The question is which of 11 films with (010) faces has a work function of 4.856 eV within 0.040 eV. To answer it, we calculate the work function with PBEsol in VASP, taking the candidates one by one. The table below gives the mean nearest-neighbour distance of every candidate, taken from earlier calculations.

<table>
<tr><th>candidate</th><th>crystal structure</th><th>film</th><th>mean nearest-neighbour distance (Å)</th></tr>
<tr><td>CoNiRu(010)</td><td>Pmm2</td><td>5.3 Å</td><td>2.44</td></tr>
<tr><td>InSn(010)</td><td>C2/m</td><td>6.6 Å</td><td>3.09</td></tr>
<tr><td>W2Mo3(010)</td><td>Fmmm</td><td>6.7 Å</td><td>2.66</td></tr>
<tr><td>LaAu(010)</td><td>Cmcm</td><td>11.4 Å</td><td>3.09</td></tr>
<tr><td>AgAu3Pd2(010)</td><td>C2/m</td><td>12.8 Å</td><td>2.77</td></tr>
<tr><td>TaIrSi(010)</td><td>Pnma</td><td>7.6 Å</td><td>2.46</td></tr>
<tr><td>OsSe2(010)</td><td>Pnnm</td><td>14.9 Å</td><td>2.42</td></tr>
<tr><td>HfTiSiGe(010)</td><td>P2_1/m</td><td>5.5 Å</td><td>2.52</td></tr>
<tr><td>TiTaMo2(010)</td><td>Imm2</td><td>6.7 Å</td><td>2.65</td></tr>
<tr><td>CoNiCu(010)</td><td>Imm2</td><td>7.0 Å</td><td>2.41</td></tr>
<tr><td>CoReP(010)</td><td>Pnma</td><td>5.6 Å</td><td>2.25</td></tr>
</table>

Within films with (010) faces, earlier results show that a smaller work function is mostly found together with a larger mean nearest-neighbour distance, and we let this guide the choice.

1. Beginning with HfTiSiGe(010), we find a work function of 3.979 eV.
2. To raise the result, a candidate with a smaller mean nearest-neighbour distance is selected: CoReP(010) (2.25 Å), giving 5.192 eV.
3. If we draw a straight line through the last two results, the target falls at a mean nearest-neighbour distance of roughly 2.32 Å. The closest remaining candidate is CoNiCu(010), at 2.41 Å, which yields 4.906 eV.
4. By a linear estimate from the last two results, the target should lie at a mean nearest-neighbour distance of about 2.44 Å. The candidate left that comes nearest is CoNiRu(010), with 2.44 Å, and its result is 4.892 eV.

The result lies close enough to the target of 4.856 eV, and this crystal is therefore the one sought.